Setting the lattice parameter c of H2C6S2I2O (P-1) through the pressure

At what pressure does the lattice parameter c of H2C6S2I2O (P-1) reach 9.53 Å, to within 0.03 Å? This is answered with a series of r2SCAN+D3(BJ)-ATM calculations in the unnamed plane-wave code. Only the settings 0, 1.5, 3 and 4.5 GPa are available for runs in this workflow.

We start at 0 GPa, which gives 9.79 Å. Because pressure usually shortens the lattice parameters and the current value is too high, the workflow selects 1.5 GPa as the next setting. It returns 9.58 Å.

The last step went the right way but not far enough, so the next run is at 4.5 GPa. It gives 9.36 Å. The target is enclosed by the results at 1.5 GPa and 4.5 GPa. An intermediate setting, 3 GPa, returns 9.45 Å. Neither 1.5 GPa nor 3 GPa gives a result within the tolerance, although the target of 9.53 Å lies between their values and no setting exists between them. The best available is 1.5 GPa with 9.58 Å. By straight-line interpolation, the target would be reached at about 2.1 GPa.